We look for a minimum direct gap of 5.0 eV, within 0.1 eV, among 13 crystals that contain magnesium. Each candidate is calculated separately. The method is LAK, the program VASP 6.6.1. We did not relax the structures again. They had been relaxed with PBE before.

We start from the mean atomic mass, which is known for all candidates:

| candidate | mean atomic mass (u) |
|---|---|
| Mg4CdTeS4 (R3m) | 46.55 |
| MgI2O6 (P2_1) | 41.57 |
| MgMoH2O5 (P-1) | 22.47 |
| Mg2Zn3Cd2O7 (R3m) | 41.54 |
| MgCdSeS (R3m) | 61.94 |
| Mg2SiGeO6 (R3) | 24.53 |
| Mg3ZnO4 (Cmmm) | 25.29 |
| MgSn2O5 (Cmcm) | 42.71 |
| Mg2SiSnN4 (Pc) | 31.43 |
| Mg4SiGeO8 (P3m1) | 23.28 |
| Mg3ZnO4 (Pm-3m) | 25.29 |
| Mg6Te5Se (P3m1) | 71.90 |
| MgSiO3 (Ibam) | 20.08 |

Earlier results for crystals that contain magnesium show a pattern. Those with a higher mean atomic mass mostly have a smaller minimum direct gap. We use this to choose the next candidate.

We start with Mg2SiSnN4. The result is 3.0 eV. The result is too low. A crystal with a lower mean atomic mass should help. We choose MgSiO3, at 20.08 u, and get 5.0 eV. With this crystal the search is complete.